### Finding the biaxial strain in its plane that gives GeSnSe2S2 (single layer) a chosen band gap

The question was at which biaxial strain in its plane the band gap of GeSnSe2S2 (single layer) reached 0.30 eV, within 0.01 eV. We answered it with PBE+D3(BJ) calculations in VASP. The available settings were -1.2, 0, +1.2 and +2.4 %. No others could be used.

We started at -1.2 %. The result was 0.20 eV. The first run had used the setting at one end of the range. Its result was too low. Only settings on one side were left. The next was +1.2 %. It gave 0.30 eV. That fell within the tolerance. No further run was needed.